**Finding the pressure that gives BaHgF4 (R-3m) the wanted lattice parameter a**

This page tracks a search: what pressure brings the lattice parameter a of BaHgF4 (R-3m) to 4.1542 Å, to within 0.0060 Å? The calculations use PBEsol in VASP 6.6.1. Only 0, 2, 4 and 8 GPa are available as settings for the runs.

Our first run uses 0 GPa and returns 4.1886 Å.

With the value too high, we turn to 2 GPa, because pressure usually shortens the lattice parameters. This run gives 4.1505 Å.

This meets the target of 4.1542 Å within the tolerance, which ends the search after two runs.

Interpolating between the runs, exactly 4.1542 Å lies at about 1.81 GPa.